Using GLLB-SC in GPAW 26.7.0, I searched for the pressure at which the band gap of Cd3Te2Se (I-4m2) equals 1.376 eV, within a tolerance of 0.010 eV. For the structures themselves, I relied on an earlier relaxation with PBEsol. The calculations can only be carried out at 0, 1.5, 3 and 4.5 GPa, so the answer is limited to these settings.

A first run at 0 GPa gave a value of 1.282 eV. 3 GPa was tried next, because the first run, made at the end of the range of settings, gave a value that was too low and left candidates on one side only. It gave 1.465 eV. On a straight line through the two latest runs, the target falls at about 1.5 GPa. The run at 1.5 GPa, the closest available, gave 1.379 eV. As this is within the tolerance, no further runs were needed. The search took three runs in total.